For LaCuO2 (R-3m), we look for the biaxial strain in the (10-10) plane giving an in-plane stress of -1.4 GPa, accepting results within 0.3 GPa. The calculations use r2SCAN+D4 in the unnamed code. Only the settings -1.6, -0.8, +0.8 and +1.6 % are available for runs in this workflow.

We start at -1.6 %, which gives -3.3 GPa. At this point the result is too low. It is known that more stretching needs more tensile stress, so the search moves to -0.8 %, obtaining -1.6 GPa. The result is close enough to -1.4 GPa, and the search stops here after two runs.